Calculations with LDA in Quantum ESPRESSO determine the share of I replaced by Cl that brings the formation energy of Cs2TiI5Br (I4mm) to -1.6636 eV/atom within 0.0200 eV/atom. Calculations can be run at 0, 20, 60, 80 and 100 % and at no other settings.

Run 1 at 100 %: -2.0586 eV/atom. 80 % is tried next, as the first run, made at the outermost setting, came out too low and left settings on one side only. Result: -1.9523 eV/atom. A straight line through the last two results points to about 26 %. The nearest setting, 20 %, gives -1.6563 eV/atom. The search is complete after three runs, as this result lies within tolerance.